Volume per atom of TaWTe2Se2 (P3m1) as a function of pressure

This section determines the pressure at which TaWTe2Se2 (P3m1) has a volume per atom of 22.0 Å³, within 0.2 Å³, using optB88-vdW in CP2K 2026.2. At present, runs can be set up at 0, 2, 4 and 8 GPa only.

With the first setting, 4 GPa, the value is 23.1 Å³. Because pressure lowers the volume per atom, a value that is too high calls for a move toward 8 GPa. The run there gives 21.9 Å³.

That is close enough to 22.0 Å³, so the search stops after two runs. For exactly 22.0 Å³, interpolation between the runs suggests a setting of about 7.67 GPa.